We seek a crystal among 9 crystals of space group R-3m with an elastic constant C44 of 74 GPa, within 6 GPa. The elastic constant C44 is computed for one candidate at a time. The calculations use rigid-ion Morse in LAMMPS. The table gives the volume per atom for each candidate. These values come from earlier calculations.

```
candidate,volume per atom (Å³)
SrZn3O4,10.687
Mg5Zn2O7,9.389
Mg2ScAl3O8,10.096
Zn2Ni3O5,9.137
SrCa3O4,14.376
TiSiO4,19.997
Zr3GeO8,10.541
Zr4GeO10,10.636
Ca3Zn2O5,11.735
```

For crystals of space group R-3m, volumes per atom and elastic constants C44 mostly move in opposite directions in earlier results. So a larger volume per atom points to a lower elastic constant C44. The choice follows this rule. We start with TiSiO4. The result is 28 GPa. The result lies below the target. So we move to a smaller volume per atom. SrCa3O4, with 14.376 Å³, gives 80 GPa. This crystal is the one we were looking for. The search ends.